Finding the pressure at which MgAg2 (Cmcm) reaches a given minimum optical phonon frequency

Consider MgAg2 (Cmcm). Calculations with PBEsol in VASP are used to find the pressure at which its minimum optical phonon frequency equals 74.2 cm⁻¹, to within 0.7 cm⁻¹. In this exercise the calculations can be carried out only at the settings 0, 4, 8 and 12 GPa, so the answer must be chosen from among these values.

A first calculation at 4 GPa yields 69.4 cm⁻¹. The value is below the target. Since one run alone does not show the direction, we try 0 GPa next and obtain 64.0 cm⁻¹.

The straight line through the two latest runs meets the target at about 7.6 GPa. Taking the nearest available setting, 8 GPa, we find 74.1 cm⁻¹. That is close enough to 74.2 cm⁻¹ to meet the tolerance, and the search is therefore finished.